The density of SiGe3 (P3m1) depends on the biaxial strain in the (0001) plane. We seek the setting that gives 4.87 g/cm³, within 0.01 g/cm³, using calculations with LDA in VASP 6.6.1. Runs may be carried out at -1.5, -0.75, 0, +0.75 and +1.5 %, and at no other settings.

A first calculation at 0 % gives a value of 4.75 g/cm³.

We know from physics that stretching a crystal usually lowers its density. With the present value too low, the appropriate next setting is -1.5 %, and the calculation there gives 4.87 g/cm³.

The result is within the tolerance, so the target of 4.87 g/cm³ is met and no further runs are needed.